Matching a wanted transverse strain for Ti3Sn (Cu3Au type) by adjusting the strain along [001] under uniaxial stress

The task is to find the strain along [001] under uniaxial stress that puts the transverse strain of Ti3Sn (Cu3Au type) at −0.3 %, with a tolerance of 0.1 %. We calculate with PBE, using SIESTA 5.4.2. The available settings are -1.5, -0.75, +0.75 and +1.5 %. There are no runs at any other setting.

Starting point: −0.75 %, which gives 0.3 %. The value so far is too high. Since a crystal that is stretched in one direction usually shrinks across it, the next setting to try is +1.5 %, on the side that this points to. It gives −0.7 %.

A straight line through the last two runs reaches the target at about +0.60 %. The nearest available setting is +0.75 %, which gives −0.3 %. That is close enough to −0.3 %, within the tolerance, so the search ends after three runs.